Using LDA in VASP 6.6.1, I search for the biaxial strain in the (0001) plane that gives ZrTiN2 (R-3m) a volume per atom of 10.38 Å³, with a tolerance of 0.02 Å³. Runs are possible at -1, 0, +1 and +2 %, and at no settings outside this list.

The run at +1 % comes first and gives 10.50 Å³. So far the result has been too high. Stretching a crystal usually gives it more volume, which is why I chose 0 % for the next run. The result was 10.38 Å³. That is within the tolerance, so the search stops here.